Finding a target density among crystals that contain oxygen

Which of 12 crystals that contain oxygen has a density of 5.79 g/cm³, within 0.09 g/cm³? The density is calculated for one candidate at a time, with RPBE in GPAW.

Each candidate comes with a known mean atomic mass:

```
candidate  structure  mean atomic mass (u)
TiPb2O6         C222                    62
Ba2ZrSnO6      Fm-3m                    58
TiO2        P4_2/nmc                    27
LaYO3           P3m1                    55
HfSi2GeO8       Cmm2                    36
TiSnO4         I-4m2                    38
K2TaNbO6       Fm-3m                    45
MgZnO2          P3m1                    30
YAlO3           R-3c                    33
GeO2          P3_221                    35
SiO2          P3_221                    20
AlGaCu2O4      P-3m1                    36
```

Among crystals that contain oxygen, a higher mean atomic mass mostly goes with a higher density. Earlier results show this. We use it to pick the next candidate. We start with YAlO3. The result is 5.11 g/cm³. This falls short. A higher mean atomic mass should help, so TiSnO4 is tried. Its mean atomic mass is 38 u, its result 4.80 g/cm³. This goes against the rule of thumb. TiSnO4 moved the result away from the target. Other factors matter besides mean atomic mass. The search continues. As the result was too low, K2TaNbO6 followed, with a higher mean atomic mass of 45 u. It gave 5.58 g/cm³. Too low. We move to a higher mean atomic mass and pick LaYO3 (55 u). The result is 5.84 g/cm³. This is within the tolerance. It is the crystal we were looking for.